# Finding the biaxial strain in the (100) plane that gives ZrHfO4 (Pc) a target effective electron mass

The question here is at which biaxial strain in the (100) plane the effective electron mass of ZrHfO4 (Pc) reaches 1.23 mₑ, within 0.03 mₑ, and we answer it with LDA calculations in GPAW. Only the settings -2, 0, +1 and +2 % are available for runs, so the search is limited to these.

A first run at 0 % comes out at 1.31 mₑ. The value is too high, and one run cannot show which direction helps, so we add a run at -2 %, giving 1.75 mₑ.

The value changed in the wrong direction, so we go to the other side, to +1 %, and get 1.22 mₑ. With that, the result sits within the tolerance of the target, and the search closes after three runs.